# Volume per atom of AlGa2In3As6 (P3m1) as a function of share of As replaced by N

The aim is to find the share of As replaced by N at which AlGa2In3As6 (P3m1) has a volume per atom of 25.60 Å³, within 0.60 Å³. The volume per atom is calculated with PBEsol in the unnamed plane-wave code. The available settings are limited to 0, 25, 50, 83.3 and 100 %.

A first calculation at 50 % gives 18.76 Å³. The result is too low. With only one point the direction is unknown, so the next run is at 100 %, giving 13.23 Å³. The last step went in the wrong direction, so the next run is at 0 %, on the other side. It gives 25.42 Å³. This run is within the tolerance, and the search concludes after three runs.